# Selection of a crystal from films that contain gallium for a set ionisation energy

The aim was to find which of 8 films that contain gallium had an ionisation energy of 4.84 eV, within 0.04 eV. The ionisation energy was calculated with WC in SIESTA for one candidate at a time. The following table records the band gap of the candidates, taken from calculations made earlier.

| candidate | crystal structure | film | band gap (eV) |
|---|---|---|---|
| Ga2Se3(10-11) | R-3c | 8.0 Å | 0.76 |
| GaIn2P3(100) | I-4m2 | 4.0 Å | 1.53 |
| Y3GaO6(0001) | – | 10 Å, Ga at the surface | 3.87 |
| GaCuSe2(110) | I-42d | 11.9 Å | 0.99 |
| AlGaInN3(100) | – | 10 Å, Ga at the surface | 1.10 |
| GaAs(110) | zinc blende | 16.1 Å | 0.88 |
| GaBi(110) | zinc blende | 4.6 Å | 0.69 |
| GaInAsP(11-20) | R3m | 8.1 Å | 1.21 |

For films that contain gallium, previous results indicated that the band gap and the ionisation energy mostly rose together, those with a larger band gap having a higher ionisation energy. This informed the selection.

1. The first candidate was Y3GaO6(0001), whose ionisation energy came out as 6.50 eV.
2. Being too high, the result led to the choice of GaInAsP(11-20), a crystal with a smaller band gap of 1.21 eV, which yielded 5.03 eV.
3. By a linear estimate from the two latest results, the target corresponds to a band gap of about 0.87 eV. The closest remaining candidate, GaAs(110) at 0.88 eV, yielded 4.83 eV.

This crystal matched the target of 4.84 eV, and the search ended after three runs.